Calculations with PBEsol (GPAW) were used to establish which strain along [010] under uniaxial stress brings the mean nearest-neighbour distance of Na3Sb (Pmm2) to 3.274 Å, with a tolerance of 0.001 Å. Runs are restricted to 0, +0.8, +1.6 and +2.4 %.

A value of 3.261 Å is obtained in the first run, at 0 %. Because stretching a crystal usually moves its atoms apart, a result that is too low points to +0.8 % as the next setting. That run gives 3.269 Å. The linear estimate based on the last two runs is about +1.30 %. Running at the nearest available setting, +1.6 %, yields 3.274 Å. The result meets the target of 3.274 Å within the tolerance, which ends the search.

The table below collects every run from the preceding text, in the order of execution.

| strain (%) | mean nearest-neighbour distance (Å) |
|---|---|
| 0 | 3.261 |
| 0.8 | 3.269 |
| 1.6 | 3.274 |